The biaxial strain in the (001) plane at which the effective electron mass of CaCrO4 (I4_1/amd) equals 2.209 mₑ within 0.010 mₑ is sought. Calculations are carried out with mBJ in VASP. The crystal structures used here had been relaxed beforehand with PBE. Runs are restricted to the settings -1.5, -0.75, 0, +0.75 and +1.5 %.

A first calculation at 0 % yields 2.306 mₑ. As the value exceeds the target and the direction of change is not yet known, a further run at +1.5 % is carried out. It yields 2.423 mₑ. The last two runs are joined by a straight line, which meets the target at roughly -1.24 %. A run at -1.5 %, the nearest available setting, yields 2.205 mₑ. The search therefore ends, the target of 2.209 mₑ having been reached within the tolerance after three runs.